## Tuning the volume per atom of TaCo3CuW (R3m) by biaxial strain in the (0001) plane

This entry seeks the biaxial strain in the (0001) plane at which TaCo3CuW (R3m) has a volume per atom of 12.017 Å³. A deviation of 0.010 Å³ is accepted. The runs use LDA in VASP 6.6.1. The permitted settings are -0.5, 0, +0.5 and +1 %. Runs at other settings are not possible.

The search starts at 0 %. The value there is 11.871 Å³.

It is known that stretching a crystal usually gives it more volume. The value reached so far is too low. The next run therefore uses +0.5 %. Its result is 11.944 Å³.

A straight line through the last two runs reaches the target at about +1.00 %. The nearest available setting is +1 %. It gives 12.018 Å³.

This value counts as a match for the target of 12.017 Å³. The search ends here.

The table below lists all runs in the order in which they were made.

| strain (%) | volume per atom (Å³) |
|---|---|
| 0 | 11.871 |
| 0.5 | 11.944 |
| 1 | 12.018 |